Screening of crystals that contain lanthanum for transverse speed of sound

Calculations with MACE-MPA-0 in MACE 0.3.16 are used to search 10 crystals that contain lanthanum for a transverse speed of sound of 2.1 km/s, within 0.1 km/s. One candidate is calculated at a time.

Values of the mean nearest-neighbour distance from earlier calculations are available for all candidates and are tabulated below.

| candidate | mean nearest-neighbour distance (Å) |
|---|---|
| LaEuO3 (P3m1) | 2.3997 |
| La2Te2BrCl (P2_1/c) | 3.1427 |
| LaLuO3 (P6_3/mmc) | 2.2340 |
| LaScO3 (P2_1/m) | 2.1044 |
| KLaHfO4 (P4/nmm) | 2.1836 |
| La3Y3TaNbS14 (P1) | 2.5664 |
| LaCd2SbO6 (R-3) | 2.1064 |
| La3Mg (Cu3Au type) | 3.6367 |
| LaB2BrO4 (P-1) | 1.6799 |
| LaYSi2O7 (C2) | 1.7686 |

For crystals that contain lanthanum, earlier results indicate that the transverse speed of sound is mostly lower where the mean nearest-neighbour distance is larger. This trend is used to select the next candidate.

For KLaHfO4, the first candidate, the calculated transverse speed of sound is 2.5 km/s. Since the result exceeds the target, the next candidate should have a larger mean nearest-neighbour distance. This is La3Y3TaNbS14 (2.5664 Å), which gives 2.3 km/s. From a straight line through the previous two results, the target should lie at a mean nearest-neighbour distance of about 2.9492 Å. The nearest remaining crystal, La2Te2BrCl at 3.1427 Å, gives 2.1 km/s. This is the crystal that was sought, and the search ends.